## Crystals of space group Pm-3m: identification of a crystal with a target electronic permittivity

The task is to find which of 14 crystals of space group Pm-3m has an electronic permittivity of 2.929, within 0.080. The electronic permittivity is calculated for one candidate at a time with PBEsol in VASP. Values of band gap for each candidate, from earlier calculations, are listed below.

| candidate | band gap (eV) |
|---|---|
| Na8S3O | 2.04 |
| Rb3KI4 | 3.78 |
| RbAg3Cl4 | 0.95 |
| Cs3NaI4 | 3.15 |
| Li8TeO3 | 1.64 |
| K3AgBr4 | 1.34 |
| Cs3KH4 | 1.34 |
| SnPb3F8 | 3.46 |
| Na8SO3 | 1.79 |
| Sr3PbTe4 | 1.31 |
| Sr3CdF8 | 4.83 |
| Na3AgBr4 | 1.13 |
| Li4ClF3 | 7.43 |
| Na3LiCl4 | 5.19 |

The selection uses a trend from earlier results for crystals of space group Pm-3m: where the band gap is larger, the electronic permittivity is mostly lower.

The search starts with RbAg3Cl4, which gives 4.533. Too high. Moving to a larger band gap, the next run is Cs3NaI4 (band gap 3.15 eV), with a result of 2.958. With this result the target of 2.929 is met. This is the crystal sought.